The task is to find out at which biaxial strain in the (0001) plane the band gap of Hf3Ge3N8 (P-6) equals 1.635 eV, within 0.009 eV, using calculations with TPSS in VASP. A different method, r2SCAN, was used earlier to relax the crystal structures. For this question, the runs are limited to -3, -2, -1 and 0 %. Other settings cannot be computed here.

At 0 %, the first calculation gives 1.704 eV.

Here is what we know so far: the first run used the end of the range, and its value is too high. The remaining settings all lie on one side of it. Trying −2 % next, we get 1.630 eV. This result is within the tolerance, and we are done after two runs.